To find the share of K replaced by Na for which the refractive index of K2TeO3 (P-3) is 1.753 (within 0.004), I ran a series of PBEsol calculations in VASP 6.6.1. Only 0, 25, 50, 75 and 100 % can be used as settings.

The first run, at 0 %, gives 1.706.

The value from the first run, taken at an end of the range, was too low. The settings left to try all lie on the same side of it. Of these, 50 % is next, with a result of 1.766.

Since the results at 0 % and 50 % bracket the target, the next run was at 25 %, between the two. It yields 1.755.

That is close enough to the target of 1.753, and no further runs were needed.

Interpolated between the calculated points, the setting for exactly 1.753 is roughly 24.0 %.